# Search among crystals that contain zinc for a target formation energy

Among 11 crystals that contain zinc, a crystal with a formation energy of −1.8280 eV/atom, within 0.0700 eV/atom, is sought. Each formation energy comes from a PBEsol calculation in GPAW 26.7.0, done one candidate after another. For every candidate, the mean atomic mass is known in advance:

```
candidate            mean atomic mass (u)
ZnSiSb2 (P4/mmm)                     84.2
Sc2Zn2CdPd (Amm2)                    73.3
MgZnTe2O8 (P2)                       39.4
NaZn13 (Fm-3c)                       62.4
Hf4ZnAl2Ga4Ag (P-1)                 101.7
HfZnO3 (R3c)                         58.4
Na2ZnSnO4 (C2/m)                     36.8
ZnSnTe2 (P-4m2)                     109.8
Zn4SeS3 (Cm)                         54.6
Cs2ZnCl4 (P2_1/m)                    67.6
Mg2Zn5O7 (Cm)                        34.8
```

Earlier results for crystals that contain zinc show that those with a higher mean atomic mass mostly have a higher formation energy, and this guides the choice. For the first candidate, Sc2Zn2CdPd, the result is −0.4678 eV/atom. Since the result is too high, Na2ZnSnO4 is chosen for its lower mean atomic mass (36.8 u). It gives −1.6878 eV/atom. Mg2Zn5O7 follows, as its mean atomic mass of 34.8 u is lower and the last result was too high. The result is −1.7946 eV/atom. Here the result falls within the tolerance, identifying this crystal as the one looked for.